### Comparing crystals of three elements against a target band gap

The question is which of 14 crystals of three elements has a band gap of 1.56 eV, within 0.20 eV. To answer it, the band gap is calculated with GLLB-SC in GPAW, one candidate after the other. The structures used here come from an earlier relaxation with r2SCAN. Already available for all candidates is the mean atomic mass, shown in the table.

```
candidate         structure  mean atomic mass (u)
SiGeO4                   C2                    27
PbZrO3     cubic perovskite                    69
Al2BN3               P6_3mc                    18
RbYS2                  R-3m                    60
CaCu2O4              I4_1/a                    33
Ge3PbTe4                 Cm                   117
B2SbAs                   Cm                    55
TaCuN2                 R-3m                    68
Ge3SnO8                C2/m                    39
MgSnAs2               I-42d                    73
Cd6TeSe5                 Cm                   100
HfSnO4                 P2/c                    60
Cd4Te3S               P-43m                   108
HfTi3O8                Immm                    38
```

The choice here is guided by earlier results for crystals of three elements: a higher mean atomic mass mostly comes with a smaller band gap. First in line is Ge3SnO8, with a calculated value of 3.22 eV. Too high. A higher mean atomic mass should help, so RbYS2 (60 u) comes next and yields 4.57 eV. The result for RbYS2 moved away from the target, against the rule of thumb, so the mean atomic mass does not account for everything. The search goes on. To bring the value down, the search moves to a higher mean atomic mass. With 108 u, Cd4Te3S is chosen, and it gives 1.28 eV. A linear estimate based on the last two results points to a mean atomic mass of about 104 u, and Cd6TeSe5, the nearest remaining candidate at 100 u, yields 1.04 eV. The rule of thumb did not hold for Cd6TeSe5, whose result lies further from the target. The mean atomic mass alone does not decide the outcome, and the search continues. Since the value is too low, we turn to MgSnAs2, with a lower mean atomic mass of 73 u. The result is 1.36 eV. This crystal is the one that was looked for, and the search ends here.